The longitudinal speed of sound across crystals of three elements and the search for a target value

The target is a longitudinal speed of sound of 5.3 km/s, within 0.2 km/s, among 11 crystals of three elements. We evaluate the candidates singly with PBEsol in VASP. Each candidate already has a calculated mean nearest-neighbour distance, shown in the table.

| candidate | structure | mean nearest-neighbour distance (Å) |
|---|---|---|
| Al3In2As5 | R3m | 2.4887 |
| Si3PbC4 | P3m1 | 1.9146 |
| TiSiO4 | Cmmm | 1.8259 |
| KMnF3 | cubic perovskite | 2.2639 |
| In2PBr | Pmn2_1 | 2.6280 |
| B4As3P | P-43m | 2.0129 |
| ScCuS2 | I-42d | 2.3295 |
| Ba2PCl | R-3m | 3.1887 |
| CaTlF3 | cubic perovskite | 2.3977 |
| InB3N4 | P-43m | 1.7048 |
| MgPb2Se3 | P-3m1 | 2.9071 |

Earlier work on crystals of three elements shows the longitudinal speed of sound mostly falling as the mean nearest-neighbour distance rises, so candidates with a larger mean nearest-neighbour distance are expected to have a lower longitudinal speed of sound.

For CaTlF3, the first candidate, we obtain a longitudinal speed of sound of 4.0 km/s.

The value falls short, so we move to KMnF3, with a smaller mean nearest-neighbour distance of 2.2639 Å. It returns 5.6 km/s.

A linear estimate from the last two results suggests a mean nearest-neighbour distance of about 2.2890 Å. Among those left, ScCuS2 is closest with 2.3295 Å. Its result is 5.2 km/s.

This crystal meets 5.3 km/s, and the search concludes.